MgF2 (rutile) and the biaxial strain in the (001) plane needed for a target strain normal to the plane

At which biaxial strain in the (001) plane does the strain normal to the plane of MgF2 (rutile) reach 1.3 %, within 0.1 %? Calculations with PBE in VASP answer this. Each candidate setting must come from this list: -2, -1, +1 and +2 %.

The first run, at +1 %, gives -0.6 %.
The current value is too low. It is known that a crystal that is stretched in a plane usually gets thinner across it, so the search shifts to -2 % and finds 1.3 %.
The value falls inside the tolerance around the target, which ends the search after two runs.